## Finding the biaxial strain in the (100) plane that gives Zn4Cd4Te7S (Cm) the mean nearest-neighbour distance I want

The aim is to locate the biaxial strain in the (100) plane for which the mean nearest-neighbour distance of Zn4Cd4Te7S (Cm) comes to 2.658 Å within 0.002 Å, using PBE in the unnamed plane-wave code. The calculations can only be done at -2, -1, 0, +1 and +2 %, not at values in between.

The search begins at +1 %, which gives 2.665 Å.

The value so far is too high, and since stretching a crystal usually moves its atoms apart, the next setting to try is -1 %, which gives 2.650 Å.

Drawing a straight line through the two most recent points puts the target near +0.1 %, so the next run is at 0 %, the closest setting available, and it yields 2.658 Å.

This is close enough to the target of 2.658 Å, and the search ends after three runs.